To find the share of Sn replaced by V for which the mean nearest-neighbour distance of SnSe2 (CdI2 type) is 2.5456 Å (within 0.0030 Å), I ran a series of rev-vdW-DF2 calculations in VASP 6.6.1. Only 0, 25, 50, 75 and 100 % can be used as settings.

The first run, at 75 %, gives 2.5381 Å.
This is below the target, and a single run does not show which way to go, so I made a second run at 25 %. It gives 2.6237 Å.
Since the results at 25 % and 75 % bracket the target, the next run was at 50 %, between the two. It yields 2.5447 Å.
This is within the tolerance of the target, so I stopped the search here.

All runs discussed above are listed in the table that follows, from first to last.

```
share replaced (%)  mean nearest-neighbour distance (Å)
75                                               2.5381
25                                               2.6237
50                                               2.5447
```